Target: a band gap of 2.296 eV for GeSiC2 (I-42d), with a tolerance of 0.030 eV. We vary the thickness of a hydrogen-capped film with (110) faces and calculate each case with PBE in CP2K 2026.2. Any run has to use one of 6.4, 7.9, 9.5 and 11.1 Å. Settings in between are not available.

Starting from 11.1 Å, we obtain 2.086 eV. The first run used a setting at the end of the range. Its result was too low. Only settings on one side remain. The next run uses 9.5 Å. It gives 2.219 eV. That step went the right way but not far enough, so we go on to 7.9 Å. It gives 2.317 eV. That is within the tolerance, so the search stops here.